We searched 10 crystals that contain gallium for a crystal whose effective electron mass equals 0.348 mₑ to within 0.010 mₑ, calculating one candidate at a time with LDA in VASP 6.6.1. These calculations were performed on structures previously relaxed with r2SCAN+D3(BJ).

For each candidate, the band gap was already available from earlier calculations and is listed here.

```
candidate,band gap (eV)
Al5Ga3Te3Se3S2 (Pm),0.876
Ga2TeSe (P6_3mc),0.387
Ga8Te3Se3S2 (Pm),0.517
Al2GaB3N6 (P-6m2),0.848
Al4Ga2In2Te3Se5 (Pm),0.716
Ga4TeSe3 (Cm),0.529
AlGa2BP4 (Pmm2),0.936
AlGa2BN4 (Pmm2),2.227
GaIn2Se3 (P1),0.343
GaSe (P6_3mc),0.732
```

Earlier results for crystals that contain gallium showed that those with a larger band gap mostly had a larger effective electron mass. This guided the choice of candidates. The initial candidate, Ga8Te3Se3S2, gave an effective electron mass of 0.119 mₑ. The next candidate, AlGa2BP4, was chosen for its larger band gap of 0.936 eV, because the previous value was too low. It gave 0.354 mₑ. This value agreed with the target of 0.348 mₑ within the tolerance, and the crystal was taken as the one sought.